# Which biaxial strain in the (0001) plane gives AlGa2N3 (P3m1) the Poisson's ratio we want?

The task is to find the biaxial strain in the (0001) plane at which AlGa2N3 (P3m1) has a Poisson's ratio of 0.222, within 0.002. I use PBEsol in Quantum ESPRESSO for the calculations. Runs are available at 0, +1, +2 and +3 % and at no other setting.

Starting at 0 %, I obtain 0.262. Too high on the first run, at a setting that cannot be pushed further: so the remaining candidates all lie on one side. The next run uses +1 % and gives 0.250. According to a linear estimate from the last two runs, about +3.3 % should hit the target. The nearest available choice is +3 %. It yields 0.223. That is close enough to 0.222, and the search ends.